### Longitudinal speed of sound among crystals of space group Pm

The target is a longitudinal speed of sound of 8.021 km/s, within 0.100 km/s. The candidates are 12 crystals of space group Pm. They are calculated one after the other with SevenNet-l3i5 in SevenNet.

Already known for all candidates is the mean atomic mass, listed here:

```
candidate,mean atomic mass (u)
Ta3Al3N8,52.56
Mg2Sc2AlGaO8,25.94
Hf4Cr2C3N3,74.67
Nb3Al3N8,33.69
Al5GaSb5As,74.03
CoNi2IrSi4,60.11
V3Al3N8,24.70
Na2TaNbO6,41.58
Al4CoNiPt2,76.96
HfTiRu2N2,76.09
MnCoNi2B4,34.31
Ti7NiSi8,38.65
```

We rely on a trend seen in crystals of space group Pm. There, the longitudinal speed of sound is mostly lower when the mean atomic mass is higher. The trend applies only to crystals of space group Pm.

We start with Ti7NiSi8, which gives 7.494 km/s. Since the result is too low, the next choice is Mg2Sc2AlGaO8, with a lower mean atomic mass of 25.94 u. The calculation gives 8.003 km/s. This crystal is the one we were looking for. The search ends after two runs.